**The band gap of B (R-3m) as a function of biaxial strain in the (0001) plane: search for the target value**

For B (R-3m), the biaxial strain in the (0001) plane giving a band gap of 0.91 eV within 0.03 eV is located with optB86b-vdW calculations in VASP 6.6.1. Calculations can be carried out only at -3, -2, -1 and 0 %.

Starting at 0 %, the result is 1.46 eV.

The opening run at the outermost setting gave too high a value. The search was accordingly continued on the only side left, with −2 %, for which 1.11 eV was obtained.

A straight line through the last two runs reaches the target at about −3.1 %. The nearest available setting is −3 %, which gives 0.92 eV.

This is within the tolerance, and the search ends.